The workflow calculates the effective electron mass of 13 crystals that contain lithium, one at a time. It stops when a result lies within 0.02 mₑ of 0.53 mₑ. The calculations use LDA in FLEUR. The calculations start from structures that had already been relaxed with PBEsol. The following table lists the band gap of each candidate. These values come from earlier calculations.

| candidate | band gap (eV) |
|---|---|
| BaLiBi (P6_3/mmc) | 0.43 |
| Li4PH (I4_1/a) | 1.07 |
| NaLi5P2 (P3m1) | 0.85 |
| LiScS2 (R-3m) | 1.28 |
| LiCoO2 (R-3m) | 0.91 |
| RbLi3I4 (Pm-3m) | 3.22 |
| LiF (rock salt) | 8.98 |
| LiBr (rock salt) | 4.86 |
| Li4Cl3F (Pm-3m) | 5.56 |
| Li2PdH4 (I4/mmm) | 1.04 |
| LiZnAlF6 (P312) | 5.60 |
| Li2PtH4 (I4/mmm) | 1.57 |
| Li2Mg2PN (R3m) | 0.60 |

The choice of candidates is guided by earlier results for crystals that contain lithium. In these, the effective electron mass is mostly larger when the band gap is larger.

1. The search begins with NaLi5P2, which gives an effective electron mass of 0.35 mₑ.
2. The result lies below the target. The search moves to a larger band gap. The next candidate is LiScS2, with 1.28 eV. It yields 0.53 mₑ.

This is the crystal the search was looking for. It was found after two runs.